At what biaxial strain in the (0001) plane does the isotopically pure lattice thermal conductivity at 300 K of ScAuO2 (P6_3/mmc) reach 14.39 W/(m K), to within 0.06 W/(m K)? This question is addressed here by calculations with PET-OMat-S in UPET. The set of settings at which calculations were possible is limited to -1, -0.5, 0, +0.5 and +1 %.

The first calculation, at 0 %, gives 14.61 W/(m K). The value lies above the target. To establish the direction in which to proceed, a second run is made at +1 %, with the result 14.01 W/(m K). A straight line through the preceding two runs meets the target at approximately +0.37 %. Since +0.5 % is the nearest setting available, the calculation is made there, giving 14.36 W/(m K). The result is therefore within the tolerance, and the search concludes.